Finding the biaxial strain in the (0001) plane that gives Al4C3 (R-3m) a target in-plane stress

The in-plane stress of Al4C3 (R-3m) depends on the biaxial strain in the (0001) plane. Which biaxial strain in the (0001) plane gives 8.7 GPa, within 1.0 GPa? CHGNet 0.3.0 calculations in the chgnet package are used to find out. Runs are available only at -3, -1.5, +1.5 and +3 %.

The first run is at +1.5 %. It gives 4.4 GPa. The value so far is too low. Since more stretching needs more tensile stress, the next setting is +3 %. It gives 8.9 GPa. That is close enough to 8.7 GPa. Search done after two runs.